Here the question is at which pressure the density of Ga2TeS (P4/mmm) comes to 5.85 g/cm³ (within 0.02 g/cm³). Calculations with AM05 in VASP 6.6.1 provide the answer. Runs are available at 0, 1, 2 and 4 GPa and at no other settings.

At 1 GPa, the starting point, the result is 5.93 g/cm³. The value so far is too high. Since pressure raises the density, the next run moved to 0 GPa, which gave 5.84 g/cm³. This is within the tolerance of the target value, so the search ends here after two runs.